### Protocol: setting the density of Mg5ZnO6 (Cmmm) through the pressure

Target: a density of 4.306 g/cm³ for Mg5ZnO6 (Cmmm), within 0.010 g/cm³, reached by adjusting the pressure. Method: PBEsol+D3(BJ), in SIESTA. Within this protocol, a run can be made at each of 0, 4, 8 and 12 GPa, and at no setting outside this list.

Starting at 0 GPa, the result is 4.206 g/cm³.

The value so far is too low. Since pressure raises the density, the next run moves to 4 GPa, which gives 4.305 g/cm³.

The deviation from the target is now within the tolerance. The search therefore ends after two runs.